Which thickness of a film with (11-20) faces puts the mean nearest-neighbour distance of EuGe2 (P6/mmm) at 2.8023 Å, within 0.0030 Å? Calculations with PBE in VASP 6.6.1 settle it. Runs are only available at 4.4, 6.6, 8.8 and 11 Å.

A first run at 11 Å gives 2.7500 Å. The value from the first run, at the edge of the available settings, is too low. That leaves one direction only, and 8.8 Å gives 2.7561 Å. That moved the right way but too little. At 6.6 Å I get 2.7782 Å. Right direction, but not far enough, so next is 4.4 Å: 2.8015 Å. This is within the tolerance, and the search is done.